Screening films that contain oxygen by band gap

Our goal is a band gap of 2.788 eV, within 0.100 eV, among 14 films that contain oxygen. We compute the band gap of one candidate after another with r2SCAN in VASP.

Previous calculations supply the mean nearest-neighbour distance for all candidates, which the table shows.

<table>
<tr><th>candidate</th><th>crystal structure</th><th>film</th><th>mean nearest-neighbour distance (Å)</th></tr>
<tr><td>TiO2(100)</td><td>rutile</td><td>9.2 Å</td><td>1.8547</td></tr>
<tr><td>HfNbO4(100)</td><td>P-42_1m</td><td>9.6 Å</td><td>1.9535</td></tr>
<tr><td>MgZn2CdO4(010)</td><td>Amm2</td><td>11.8 Å</td><td>1.9463</td></tr>
<tr><td>Li5AlO4(010)</td><td>Pmmn</td><td>9.6 Å</td><td>1.8213</td></tr>
<tr><td>MoO2(111)</td><td>–</td><td>8 Å, O at the surface</td><td>2.1103</td></tr>
<tr><td>CsAuO(100)</td><td>Cmcm</td><td>5.8 Å</td><td>2.2843</td></tr>
<tr><td>SiGeO4(100)</td><td>Cmmm</td><td>6.1 Å</td><td>1.7384</td></tr>
<tr><td>LaScAl2O6(100)</td><td>Imm2</td><td>8.0 Å</td><td>1.9441</td></tr>
<tr><td>ScAlO3(11-20)</td><td>R-3</td><td>5.0 Å</td><td>1.8638</td></tr>
<tr><td>LaLuY2O6(010)</td><td>Cm</td><td>3.6 Å</td><td>2.1422</td></tr>
<tr><td>Ag2O(111)</td><td>Pn-3m</td><td>8.3 Å</td><td>2.0627</td></tr>
<tr><td>GaAgO2(11-20)</td><td>R-3m</td><td>4.5 Å</td><td>1.9214</td></tr>
<tr><td>Zn2SnO4(010)</td><td>Pbam</td><td>9.7 Å</td><td>1.9365</td></tr>
<tr><td>Nb2O5(010)</td><td>Pmmn</td><td>13.0 Å</td><td>1.8600</td></tr>
</table>

Earlier results for films that contain oxygen show that those with a larger mean nearest-neighbour distance mostly have a smaller band gap. We use this to guide the choice.

We begin the search with HfNbO4(100) and obtain 0.555 eV. We need a higher value, so we choose SiGeO4(100), with a smaller mean nearest-neighbour distance of 1.7384 Å. Its result is 4.037 eV. The last two results, on a straight line, place the target at a mean nearest-neighbour distance near 1.8156 Å. Li5AlO4(010) lies closest with 1.8213 Å and gives 3.684 eV. The value is too high. Next comes GaAgO2(11-20), whose mean nearest-neighbour distance of 1.9214 Å is larger, and it gives 1.223 eV. We fit a straight line to the last two results and read off a mean nearest-neighbour distance of about 1.8577 Å. Next is Nb2O5(010), whose mean nearest-neighbour distance of 1.8600 Å is closest. It gives 1.720 eV. That is too low, so we turn to a crystal with a smaller mean nearest-neighbour distance: TiO2(100), with 1.8547 Å. It gives 2.788 eV. This crystal meets the requirement, and we end the search.